# Picking one of the crystals that contain selenium by its longitudinal speed of sound

The task was to find a crystal with a longitudinal speed of sound of 4.202 km/s, within 0.080 km/s, among 12 crystals that contain selenium. Calculations used PET-MAD-S 1.6 in UPET, one crystal after another. Each candidate had a volume per atom from previous calculations. These values are listed below.

```
candidate           volume per atom (Å³)
TaNbTl6Se8 (P-43m)                  31.7
NaSbTeSe (R3m)                      28.9
Al4Cd2Se3S5 (Cm)                    20.7
Zn3Hg2PbSe6 (Cm)                    26.8
Ba2SeS3 (P1)                        30.8
CuSe (zinc blende)                  20.0
Cd2Sn2Te3Se (C2/m)                  29.0
Cu2HgSnSe4 (I-4)                    24.7
BaSeO3 (P2_1/m)                     17.4
MgZn3Te2Se2 (P3m1)                  26.7
Mg4TeSe2S (I-42m)                   27.0
InAuSe2 (P3m1)                      28.1
```

The choice followed earlier results for crystals that contain selenium. In these, the longitudinal speed of sound was mostly lower where the volume per atom was larger.

1. A first calculation on NaSbTeSe gave a longitudinal speed of sound of 3.288 km/s.
2. The value fell short, so we moved to a smaller volume per atom. Cu2HgSnSe4, at 24.7 Å³, gave 3.603 km/s.
3. Too low. The next candidate needed a smaller volume per atom. CuSe had 20.0 Å³ and gave 4.188 km/s.

That result lay within the tolerance. This was the crystal looked for, found after three runs.